Calculations with MACE-MPA-0 in MACE 0.3.16 were made, one candidate at a time, to find which of 12 crystals of three elements had a Young's modulus of 86.4 GPa within 9.0 GPa. For each candidate the volume per atom was known from earlier calculations, as listed in the following table.

```
candidate           volume per atom (Å³)
Ba3Zr2Te7 (I4/mmm)                  37.5
ZrFe6Si6 (P6/mmm)                   12.2
TiFePd6 (P4/mmm)                    15.0
TiCrCo4 (F-43m)                     12.2
YCoCu (Imma)                        15.9
MnAsS (Pnma)                        20.8
ZrMo2N3 (C2/m)                      11.2
Na2TeO4 (Cmcm)                      16.2
ZrWS4 (I-4)                         26.6
Ta3NbC4 (C2/c)                      11.3
LaCu3S3 (R-3)                       19.1
Ba2MgAs2 (Cmc2_1)                   33.3
```

For crystals of three elements, a larger volume per atom had mostly gone with a lower Young's modulus in earlier results, and this was used to decide which candidate to try.

First, MnAsS was calculated: 26.0 GPa.

Since the value fell short of the target, Na2TeO4, with its smaller volume per atom of 16.2 Å³, was taken next, giving 41.6 GPa.

Being too low, the result pointed to a smaller volume per atom. ZrFe6Si6 (12.2 Å³) was calculated next and gave 250.2 GPa.

A straight line through the last two results put the target at a volume per atom of about 15.3 Å³. Of the candidates left, TiFePd6 came nearest, at 15.0 Å³, and gave 208.0 GPa.

The value was above the target. A larger volume per atom was needed, and YCoCu, at 15.9 Å³, gave 90.3 GPa.

Its result matched 86.4 GPa within the tolerance, which made it the crystal looked for.